What strain along [0001] under uniaxial stress puts the mean nearest-neighbour distance of BaZrO2 (R3m) at 2.1450 Å? Within 0.0005 Å is good enough. We try settings one by one with PET-MAD-S 1.6 in UPET 0.3.1. We can't pick any setting we like. We can run at -3, -2, -1 and 0 %, and only there.

Start with −2 %. It comes out at 2.1479 Å. Our value is too high. Because stretching a crystal usually moves its atoms apart, the next step is −3 %. It gives 2.1450 Å. That is close enough to 2.1450 Å. The search is done after two runs.